I want the density of Hf2MoCN2 (P3m1) to come to 12.050 g/cm³, within 0.008 g/cm³, and I search for the biaxial strain in the (0001) plane that achieves this with PET-OMat-S calculations in UPET 0.3.1. I can only run the calculations at -1.5, -1, -0.5 and 0 %, so the answer must be picked from these settings.

At 0 %, the first result is 11.942 g/cm³. With the value too low, I look at what we know: stretching a crystal usually lowers its density. This points me to -0.5 %, and that run gives 12.001 g/cm³. A straight line through the last two runs reaches the target at about -0.92 %. The nearest setting available is -1 %, and it gives 12.055 g/cm³. The result lies within the tolerance, so I am done after three runs.